# Picking one crystal from crystals of space group R-3m by its density

Using EAM in LAMMPS, candidates from 9 crystals of space group R-3m are calculated in turn to find a density of 5.453 g/cm³, within 0.400 g/cm³. The table gives the mean atomic mass of each candidate, known in advance.

```
candidate  mean atomic mass (u)
AlAg                         67
TaW3                        183
Al2Co2Cu                     47
Fe4Pd                        66
Al2Cu3Pt3                   104
TaCo3                        89
FeAu                        126
Zr2Ti3                       65
FeAg                         82
```

In crystals of space group R-3m, mean atomic mass is a useful guide, since earlier results mostly pair a higher mean atomic mass with a higher density.

A first calculation for TaW3 gives 18.686 g/cm³. That is too high, so the next candidate should have a lower mean atomic mass: Zr2Ti3, with 65 u, which gives 5.489 g/cm³. Found after two runs: this crystal is within the tolerance of the target value.